The task is to find the pressure at which NiSb (NiAs type) has a change in volume per atom of -9.139 %. A deviation of 0.400 % is allowed. Each run is a calculation with PBEsol, done in the unnamed code. Only the following settings can be computed: 5, 10, 15 and 20 GPa.

First, a run at 10 GPa. This gives -6.406 %. We are too high, but one run cannot show the way. The next run is at 15 GPa. It gives -8.863 %. The target of -9.139 % is reached within the tolerance. The search ends after two runs.